Selecting among crystals of space group P-6m2 by density

Target: a density of 2.86 g/cm³, within 0.10 g/cm³. Candidates: 12 crystals of space group P-6m2. Method: PBE+D3 in VASP, one crystal per run.

The mean atomic mass is already known for every candidate and is listed below.

```
candidate,mean atomic mass (u)
AlB3N4,14
AlBPN,21
AlB3P4,23
Al2PN,25
InSe,97
In2PN,69
Al4As2S3,39
AlB3As4,45
Ga2SeS,63
In2SeS,85
B2PN,17
Al4P2S3,30
```

Earlier results for crystals of space group P-6m2 show that those with a higher mean atomic mass mostly have a higher density. We use this to guide the choice of the next candidate. We start with Al2PN. It gives 2.52 g/cm³. Too low. We move to a crystal with a higher mean atomic mass, namely Al4P2S3 (30 u), which gives 2.64 g/cm³. A straight line through the last two results suggests a mean atomic mass near 39 u. Al4As2S3, at 39 u, is the nearest remaining candidate and yields 3.32 g/cm³. Where this leaves us: the wanted crystal should have a mean atomic mass no lower than 30 u and no higher than 39 u. No candidate left untried meets that condition, so the search is closed after three runs. The best result was 2.64 g/cm³, obtained for Al4P2S3.